## Finding a crystal with a chosen effective electron mass among crystals that contain oxygen

To find which of 10 crystals that contain oxygen has an effective electron mass of 0.647 mₑ within 0.020 mₑ, I calculated the effective electron mass for one candidate at a time with PBE in Quantum ESPRESSO 7.5. From earlier calculations we already know the band gap of each candidate:

```
candidate   structure  band gap (eV)
Ba2CaTi3O9       Amm2          2.304
SnO2           P6_222          1.839
La6LuYO12         R-3          3.890
SrTiO3           Imma          1.939
Zr2TiSiO8       I-4m2          3.535
SnO2           P3_221          1.875
LaYGa2O6          R32          3.538
TiGe2SnO6        Pmm2          1.749
Y2SeO2          P-3m1          2.155
Ba3ZrHf2O9       Cmmm          3.457
```

A rule of thumb from earlier work on crystals that contain oxygen: where the band gap is larger, the effective electron mass is mostly larger. This guides the choice here. Starting with Ba2CaTi3O9, the result is 0.825 mₑ. That is too high, so the next candidate should have a smaller band gap: SnO2 (P3_221), with 1.875 eV. It gives 0.368 mₑ. A straight line through the last two results puts the target at a band gap of about 2.137 eV. Of the remaining candidates, Y2SeO2 comes nearest (2.155 eV), and it gives 0.645 mₑ. So this crystal is the one, found after three runs.